There are 11 crystals of space group Fd-3m to choose from. We want one whose elastic constant C44 is 15 GPa, within 3 GPa, and we calculate one candidate at a time with PBEsol in the unnamed plane-wave code. Earlier calculations give the formation energy of each candidate. The table below lists these values.

\begin{tabular}{lr}
\hline
candidate & formation energy (eV/atom) \\
\hline
InCd & 0.0750 \\
In3Te4 & -0.2045 \\
LiZn & -0.1982 \\
Mn2Sb2O7 & -1.4580 \\
Lu2Ti2O7 & -3.3690 \\
Ni3O4 & -0.8558 \\
Lu2Sn2O7 & -2.6078 \\
CsIn & -0.0215 \\
Lu2Hf2O7 & -3.5086 \\
NaIn & -0.1552 \\
Lu2Zr2O7 & -3.4671 \\
\hline
\end{tabular}

Among crystals of space group Fd-3m, a higher formation energy has mostly gone with a lower elastic constant C44 in earlier results. This helps us decide which candidate to try.

We begin with Lu2Zr2O7. Its elastic constant C44 comes out as 83 GPa. We are above the target, so the next crystal should have a higher formation energy. Ni3O4 fits, with −0.8558 eV/atom, and gives 67 GPa. The value is above the target. We therefore choose InCd, which has a higher formation energy of 0.0750 eV/atom, and obtain 5 GPa. Following the straight line through the last two results leads to a formation energy near −0.0751 eV/atom. The best match left is CsIn, at −0.0215 eV/atom. Its value is 10 GPa. Too low. To bring the value up, we move to a lower formation energy. The next candidate is In3Te4 with −0.2045 eV/atom, and it gives 14 GPa. The result lies within the tolerance, so we have found the crystal we wanted after five runs.